For Ag (fcc), we look for the pressure that brings the lattice parameter a to 4.0308 Å, allowing a tolerance of 0.0040 Å. Each run is a calculation with PET-MAD-S 1.6 in UPET. The calculations are limited to a fixed set of settings, namely 0, 1.5, 3, 4.5 and 6 GPa, and no values in between are available.

We begin at 0 GPa and obtain 4.1184 Å. The value so far is too high. Since pressure usually shortens the lattice parameters, the next setting should lie on the side this indicates, and so we take 1.5 GPa, which gives 4.0951 Å. A linear estimate from the last two runs puts the target at roughly 5.6 GPa. The nearest setting is 6 GPa, which gives 4.0332 Å. This is within the tolerance, and the search is complete after three runs.